For LaAlO3 (R-3c), we search for the pressure that brings the mean nearest-neighbour distance to 1.985 Å within 0.002 Å. Each run is a PBEsol calculation in VASP. For this question the available settings are 0, 3, 6, 9 and 12 GPa. Intermediate values cannot be run.

The first run, at 6 GPa, gives 1.999 Å. The result so far is too high, and pressure usually brings the atoms closer together. On that basis the search continues with 9 GPa, which returns 1.992 Å. Following a straight line through the last two runs leads to roughly 12.0 GPa. The closest available setting, 12 GPa, yields 1.985 Å. That is close enough to the target of 1.985 Å, and the search stops after three runs.